Which of 8 cadmium-doped crystals that contain arsenic has a substitution energy of 0.521 eV, within 0.060 eV? To answer this, we calculated the substitution energy of the candidates one at a time, with PBE in the unnamed code. The change in volume per atom of each candidate is known from earlier calculations and is listed in the table below.

```json
[
  {"candidate": "AlGa3As2P2", "crystal structure": "Cm", "defect": "Cd-doped, cell of 32 atoms", "change in volume (%)": 1.28},
  {"candidate": "Al2GaInAsP3", "crystal structure": "Cm", "defect": "Cd-doped, cell of 48 atoms", "change in volume (%)": 0.82},
  {"candidate": "Sn4As3", "crystal structure": "R-3m", "defect": "Cd-doped, cell of 28 atoms", "change in volume (%)": -1.03},
  {"candidate": "In3SbAs2", "crystal structure": "Pm", "defect": "Cd-doped, cell of 24 atoms", "change in volume (%)": -0.43},
  {"candidate": "AlTlAsP", "crystal structure": "R3m", "defect": "Cd-doped, cell of 32 atoms", "change in volume (%)": -1.14},
  {"candidate": "Al4In4Sb3AsP4", "crystal structure": "R3m", "defect": "Cd-doped, cell of 32 atoms", "change in volume (%)": -0.19},
  {"candidate": "ScBAs2", "crystal structure": "Cm", "defect": "Cd-doped, cell of 36 atoms", "change in volume (%)": 1.56},
  {"candidate": "In7Sb3As4", "crystal structure": "C2", "defect": "Cd-doped, cell of 28 atoms", "change in volume (%)": -0.28}
]
```

Since earlier work on cadmium-doped crystals that contain arsenic found that a larger change in volume per atom usually accompanies a higher substitution energy, the candidates were chosen with this in mind.

The search opened with Cd-doped Al2GaInAsP3, which gave 1.828 eV.

That was higher than wanted, so the search continued with Cd-doped In3SbAs2, which has a smaller change in volume per atom at −0.43 %. Its result was 0.495 eV.

The search therefore stopped with this crystal as the one being looked for.